r2SCAN calculations in GPAW locate the strain along a shortest lattice vector under uniaxial stress that gives WMo3S8 (single layer) an ionisation energy of 6.03 eV, within 0.01 eV. We can run calculations only at 0, +1.5, +3 and +4.5 %.

At 0 %, the first run yields 6.06 eV. The search opens at the extreme end of the range, and the result there is too high. That leaves settings on one side only. We run +1.5 % next and obtain 6.02 eV. That result meets the tolerance, and the search ends after two runs. Between the calculated points, the value reaches exactly 6.03 eV at roughly +1.12 %.